We sought the strain along [11-20] under uniaxial stress at which the volume per atom of PtSn (NiAs type) reaches 20.184 Å³, within 0.005 Å³. The volume per atom was calculated with PBEsol in SIESTA 5.4.2. Only -2, -1, 0, +1 and +2 % are available as settings for the runs.

The run at 0 % gives 20.220 Å³.

The current result is too high. Because stretching a crystal usually gives it more volume, the search moved to -2 %, which gave 20.182 Å³.

This lies within the tolerance, which ends the search after two runs.

From interpolation between the runs, we estimate that 20.184 Å³ is met exactly at about -1.89 %.